The task is to find the biaxial strain in its plane at which the film height of GeSn3Se7S (single layer) reaches 3.241 Å, within 0.004 Å. We answer this with PBEsol calculations in GPAW. Only the settings -1, 0, +1 and +2 % can be used for runs.

We start at 0 % and obtain 3.301 Å. This is above the target, and one run does not show which way to go, so a second run is made at +2 %. It gives 3.243 Å. That is close enough to 3.241 Å to fall within the tolerance, and the search stops after two runs.